**SrCa2F6 (I4/mmm): reaching a target minimum direct gap by varying the biaxial strain in the (001) plane**

The question here is at which biaxial strain in the (001) plane the minimum direct gap of SrCa2F6 (I4/mmm) reaches 9.771 eV, within 0.020 eV. Calculations with PBE0 in VASP answer it. For the crystal structures, a relaxation with another method, PBE, was done first. One thing to be aware of is that the setting cannot be varied freely. Runs are possible at -2, -1, 0, +1 and +2 % and at no other values.

The first run, at 0 %, gives 9.867 eV. This is above the target. With only one point it is not clear in which direction to move, so I tried -2 % next, which gives 9.927 eV. That step went the wrong way, so the next run is at +1 %, on the other side. It gives 9.764 eV. That is close enough to 9.771 eV, so no further runs were needed.